We search for the biaxial strain in the (0001) plane that brings the electronic permittivity of BeTe (wurtzite) to 7.61, within 0.01, using PBEsol calculations in VASP. Results can be obtained for -2.25, -1.5, -0.75 and 0 %, but not for intermediate or other settings.

We start at 0 % and obtain 7.49. With the value of the first run too low at the extreme setting, the search can proceed in one direction only. It continues with -0.75 %, giving 7.53.

A straight line through the two latest results meets the target near -2.25 %, so -2.25 % is run next. It gives 7.61. The result is within tolerance, which ends the search after three runs.

All runs so far, in chronological order:

| strain (%) | electronic relative permittivity |
|---|---|
| 0 | 7.49 |
| -0.75 | 7.53 |
| -2.25 | 7.61 |